**A wanted density of states near the Fermi level and where to find it among crystals of space group Pm-3m**

The question is which of 12 crystals of space group Pm-3m has a density of states near the Fermi level of 0.121 states/eV per atom within 0.010 states/eV per atom. To answer it, we calculate the density of states near the Fermi level with SCAN in GPAW 26.7.0, taking the candidates one by one.

For each candidate the mean atomic mass is already known, as the following table shows.

| candidate | mean atomic mass (u) |
|---|---|
| Bi | 209 |
| YAg3B | 85 |
| YB6 | 22 |
| YC6 | 23 |
| Si | 28 |
| Sn | 119 |
| YPt3B | 137 |
| ZnNi3C | 51 |
| As | 75 |
| In | 115 |
| YRh3B | 82 |
| Ge | 73 |

Our choice is guided by earlier results for crystals of space group Pm-3m, in which a higher mean atomic mass mostly went along with a higher density of states near the Fermi level.

The search opens with Si, whose calculated density of states near the Fermi level is 0.403 states/eV per atom.

As the last result is too high, we pick YB6, whose mean atomic mass of 22 u is lower, and find 0.116 states/eV per atom.

Since this is within the tolerance of the target, this crystal is the one we were looking for.